At what share of Ti replaced by W does the lattice parameter a of TiTeSe (single layer) reach 3.5018 Å, within 0.0090 Å? Calculations with PBE in GPAW 26.7.0 answer the question. The calculations could be run only at 0, 33.3, 66.7 and 100 %.

We start at 0 %. The result is 3.6080 Å. The first result, from an end of the range, was too high. All remaining settings lie on one side of it. The next choice is 33.3 %. That run returns 3.5531 Å.

Following a straight line through the last two points leads to about 64 %. The nearest setting on offer is 66.7 %, and it yields 3.5061 Å. That counts as a match for 3.5018 Å. The search stops after three runs.